Finding a crystal with the wanted work function among single layers

We look for a crystal with a work function of 5.48 eV, give or take 0.03 eV, among 10 single layers. The work function is computed for one candidate after another, with PBE+rVV10L in VASP 6.6.1.

For each candidate, the mean nearest-neighbour distance from earlier calculations is as follows.

```
candidate  mean nearest-neighbour distance (Å)
ZrTiTaS6                                2.4684
VSnSe4                                  2.5553
ZrTiWS6                                 2.4472
Ta2SiS2                                 2.5146
TaS2                                    2.4791
Ta2SiTe2                                2.6513
ZrVSe4                                  2.5690
VSbSe4                                  2.5609
TaSbSe4                                 2.6318
Ta2SiSe2                                2.5675
```

In earlier results for single layers, the ones whose mean nearest-neighbour distance is larger mostly have a work function that is smaller, so the mean nearest-neighbour distance is a useful guide here.

1. To start, we calculate Ta2SiSe2 and get 4.77 eV.
2. Too low a value calls for a smaller mean nearest-neighbour distance. The candidate ZrTiWS6, with 2.4472 Å, is calculated next and gives 5.51 eV.

With that, the crystal we were after is found, after two runs.